Calculations with PET-MAD-S 1.6 in UPET 0.3.1 serve to locate the biaxial strain in the (0001) plane at which Pt6Si2Ge (P31m) reaches a volume per atom of 15.243 Å³, within 0.005 Å³. The available settings were limited to 0, +0.75, +1.5 and +2.25 %.

With the setting at 0 %, the first result is 15.173 Å³.

It is known that stretching a crystal usually gives it more volume. With the current value too low, this points to +1.5 %, and the result there is 15.245 Å³.

This is within the tolerance, and the search ends after two runs.